Selecting from films that contain nitrogen by electron affinity

We are given 11 films that contain nitrogen. We look for one whose electron affinity equals 3.488 eV to within 0.100 eV. Each candidate is calculated separately with HSE06@PBE in GPAW. All crystal structures had been optimized with LDA before the calculations.

The table lists the band gap of each candidate. These values come from earlier calculations.

| candidate | crystal structure | film | band gap (eV) |
|---|---|---|---|
| Si3N4(0001) | P6_3/m | 7.2 Å | 3.30 |
| Si6AsN5O3(110) | – | 14 Å, As at the surface | 1.54 |
| B3PN2(100) | Imm2 | 6.9 Å | 2.58 |
| SiGeSnN4(010) | P2_1/m | 4.7 Å | 1.06 |
| Y2Ga5In3N10(11-20) | – | 8 Å, Y at the surface | 2.30 |
| Al4As3N(10-10) | – | 14 Å, N at the surface | 1.71 |
| SrHfN2(11-20) | R-3m | 8.2 Å | 1.48 |
| LiSi2N3(110) | Cmc2_1 | 4.6 Å | 4.58 |
| ZnSiN2(11-20) | R3m | 6.1 Å | 2.85 |
| Si6PN5O3(110) | – | 14 Å, P at the surface | 2.92 |
| Os2P2NCl(010) | Pc | 5.6 Å | 0.70 |

For films that contain nitrogen, earlier results link the band gap to the electron affinity. A larger band gap mostly comes with a smaller electron affinity. The search follows this trend.

1. The search begins with Y2Ga5In3N10(11-20), which gives 2.116 eV.
2. We are below the target. We therefore move to a smaller band gap. The candidate SiGeSnN4(010) has 1.06 eV and gives 5.457 eV.
3. A linear estimate from the last two results suggests a band gap of about 1.79 eV. Among those left, Al4As3N(10-10) is nearest, at 1.71 eV. Its result is 3.438 eV.

That is close enough to 3.488 eV. This crystal is our answer.